Target: a band gap of 1.62 eV for CrCl3 (single layer), within 0.01 eV. To get there, the biaxial strain in its plane is changed and each run is calculated in GPAW with PBEsol. Calculations are limited to -1.5, 0, +1.5 and +3 %.

First run at 0 %: 1.76 eV. Too high so far, and one run does not show which way to go. A second run at +3 % gives 1.62 eV. That is within the tolerance of the target, so the search stops here.